The question is which of 12 crystals of space group Pm-3m comes within 0.8 Å³ of a volume per atom of 25.4 Å³. Calculations with PBE in the unnamed code check one candidate at a time.

The mean atomic mass of each candidate, known beforehand, appears below.

| candidate | mean atomic mass (u) |
|---|---|
| Sc4Hf | 71.66 |
| Cs3C5 | 57.35 |
| Hf3AlN4 | 77.31 |
| Be3BiAs | 62.19 |
| ScBF6 | 21.22 |
| ZnBe3Se4 | 51.04 |
| Zr3B5 | 40.97 |
| Be4TeSe3 | 50.07 |
| Tl3BiO4 | 110.76 |
| Zr3SiO8 | 35.81 |
| Cs | 132.91 |
| GeSn3O | 88.95 |

For crystals of space group Pm-3m, earlier results link a higher mean atomic mass to a larger volume per atom in most cases. The search uses this to pick candidates. The search begins with ScBF6, whose volume per atom is 19.3 Å³. The result stays under the target. The next candidate, Zr3SiO8, has a higher mean atomic mass (35.81 u) and gives 10.5 Å³. For Zr3SiO8, the value moves the wrong way. The mean atomic mass alone does not settle the outcome. Since the value is too low, we choose ZnBe3Se4, whose mean atomic mass is higher at 51.04 u. Its result is 16.5 Å³. The linear estimate from the last two results is a mean atomic mass of about 73.63 u. The nearest remaining candidate is Sc4Hf, at 71.66 u, which gives 25.1 Å³. This crystal is the one the search looks for, and the search ends after four runs.